Adjusting strain along [1-100] under uniaxial stress to reach a set volume per atom for ScMn6Ge6 (P6/mmm)

Calculations with PBE in Quantum ESPRESSO 7.5 serve to determine the strain along [1-100] under uniaxial stress at which ScMn6Ge6 (P6/mmm) reaches a volume per atom of 14.43 Å³, within 0.01 Å³. Calculations can be carried out only at the following settings: 0, +1, +2 and +3 %.

At 0 %, the first run gives 14.17 Å³. Physically, stretching a crystal usually gives it more volume. The value so far being too low, the next run uses +1 % and produces 14.25 Å³.

From a linear estimate through the last two runs, the target lies near +3.2 %. The run at +3 %, the closest available, gives 14.43 Å³. Here the result falls within the tolerance, which concludes the search.

All runs described above are listed below in the order in which they were made.

<table>
<tr><th>strain (%)</th><th>volume per atom (Å³)</th></tr>
<tr><td>0</td><td>14.17</td></tr>
<tr><td>1</td><td>14.25</td></tr>
<tr><td>3</td><td>14.43</td></tr>
</table>